Target for CaAl2Si2 (P-3m1): a minimum optical phonon frequency of 113 cm⁻¹, within 1 cm⁻¹. I vary the biaxial strain in the (0001) plane and calculate each setting with PBE in VASP. Runs are possible at 0, +1, +2 and +3 % only, so I have to work with those points.

Run 1, at 0 %, gives 118 cm⁻¹.

With the first run at an end of the range and its value too high, only settings on one side remain. I tried +1 % and got 113 cm⁻¹. This is close enough to 113 cm⁻¹, and the search ends.